I ask at which biaxial strain in the (0001) plane the maximum atomic spin moment of VSeS (P-6m2) reaches 0.792 μB, within 0.030 μB, and answer it with LDA calculations in PySCF 2.15.1. Before these calculations I relaxed the crystal structures with a different method, PBE+D3(BJ). The available settings are limited to -2, -1, 0, +1 and +2 %. No other settings can be run.

Beginning with -2 %, I get 0.271 μB. The first run used a setting at one end of the available range, and its result was too low. Only the settings on one side of it are left, so I run 0 % next. It gives 0.613 μB. A linear estimate from the last two runs puts the target near +1.0 %. I run at +1 %, the closest available setting, and get 0.718 μB. On a straight line through the last two runs the target lies at about +1.7 %, so I go to +2 %, the nearest setting on offer. It gives 0.810 μB. With this value inside the tolerance, the search is complete after four runs.